Pressure that gives ScNbO4 (P-4m2) the wanted lattice parameter c

Calculations with PBEsol in SIESTA are used to find a suitable pressure for ScNbO4 (P-4m2). The target is a lattice parameter c of 5.120 Å. The tolerance is 0.010 Å. Runs are possible only at the following settings: 0, 5, 10, 15 and 20 GPa.

The first run is at 15 GPa. It gives 4.981 Å. The current value is too low. It is known that pressure usually shortens the lattice parameters. The search therefore moves to 5 GPa, which gives 5.087 Å. The last two results define a straight line. This line meets the target at about 1.9 GPa. The next run uses the nearest setting, 0 GPa, and gives 5.151 Å. The target of 5.120 Å lies between the results for 0 GPa and 5 GPa. These two settings are neighbours in the available range. Neither result is within the tolerance. The closest is 0 GPa, with 5.151 Å. A straight line between the two results reaches the target at about 2.4 GPa.

The table below lists all runs described above, in the order in which they were made.

| pressure (GPa) | c (Å) |
|---|---|
| 15 | 4.981 |
| 5 | 5.087 |
| 0 | 5.151 |